What we want is the share of Nb replaced by W at which Nb (bcc) has a lattice parameter a of 3.18 Å, give or take 0.01 Å. To find it, we run PBE calculations in GPAW. Before guessing, remember that the setting can only be 0, 25, 50, 75 and 100 %, because those are the runs we are able to do.

The first run, at 75 %, gives 3.21 Å. Too high, then. With a single point there's no telling which direction helps, so we try 100 % and get 3.18 Å. Close enough to 3.18 Å, and the search ends after two runs.